The aim is to find which of 14 crystals of space group F-43m has an entropy at 298 K of 32.2 J/(K·mol of atoms), within 0.7 J/(K·mol of atoms), calculating one candidate at a time with PET-OMAD-S in UPET.

Below, each candidate is listed with its known mean atomic mass.

| candidate | mean atomic mass (u) |
|---|---|
| Li2GaPt | 70 |
| TiAlCuIr | 83 |
| Li2AlPd | 37 |
| BaSrNbAlO6 | 44 |
| Li2InAu | 81 |
| Na2AgSn | 68 |
| Li2InPt | 81 |
| Li2GaAu | 70 |
| HfTeS | 113 |
| Li2AlPt | 59 |
| Li2AuSn | 82 |
| TaRuWMo | 140 |
| LiMgCdPd | 63 |
| Be5Pd | 25 |

Earlier results for crystals of space group F-43m show that those with a higher mean atomic mass mostly have a higher entropy at 298 K. This guides the choice among the candidates. Starting with HfTeS, the calculation gives 38.5 J/(K·mol of atoms). Since the result is too high, TiAlCuIr is chosen next for its lower mean atomic mass of 83 u, and it gives 32.5 J/(K·mol of atoms). At 32.5 J/(K·mol of atoms), TiAlCuIr lies within the tolerance, so the search ends after two runs.